## Search for the strain along [110] under uniaxial stress that gives Ca2SiO4 (I4/mmm) a target volume per atom

At which strain along [110] under uniaxial stress does Ca2SiO4 (I4/mmm) have a volume per atom of 10.570 Å³? A deviation of up to 0.008 Å³ is accepted. The search uses PBEsol calculations run in the unnamed plane-wave code. No runs can be made at settings other than 0, +0.8, +1.6 and +2.4 %.

At 0 %, the first run gives 10.513 Å³. The current value is too low. It is known that stretching a crystal usually gives it more volume. The next setting is chosen on that basis. The run uses +0.8 %. It gives 10.567 Å³. The target of 10.570 Å³ is met within the tolerance. The search stops here.